Searching crystals that contain antimony for a given minimum direct gap

Of 10 crystals that contain antimony, one is sought whose minimum direct gap is 0.256 eV, within 0.030 eV. Runs use r2SCAN+rVV10 in VASP, one candidate after another. Relaxation of the structures was done first, with PBE+D3(BJ). Known in advance for every candidate is its mean atomic mass, given here.

| candidate | structure | mean atomic mass (u) |
|---|---|---|
| SnPbSbP | R3m | 119.66 |
| ScBi2SbS6 | R3m | 77.70 |
| In2Sb2Te3Se3 | Cm | 109.29 |
| BiSbTeSe2 | C2/m | 123.26 |
| SbAsTeSe2 | R3m | 96.44 |
| BiSbTe3 | Cm | 142.71 |
| Sc2Sb2Te5Se | Cm | 105.04 |
| SnSb2O6 | R3 | 50.91 |
| InSbTeSe2 | R3m | 104.42 |
| Sb2TeSe2 | R3m | 105.81 |

In earlier results for crystals that contain antimony, the minimum direct gap was mostly smaller where the mean atomic mass was higher. This rule, limited to crystals that contain antimony, informs the selection.

The search starts with InSbTeSe2, whose minimum direct gap comes out at 1.104 eV.

That is too high, so next comes a crystal with a higher mean atomic mass: BiSbTe3, at 142.71 u. It gives 0.242 eV.

This is the crystal in question, and the search ends.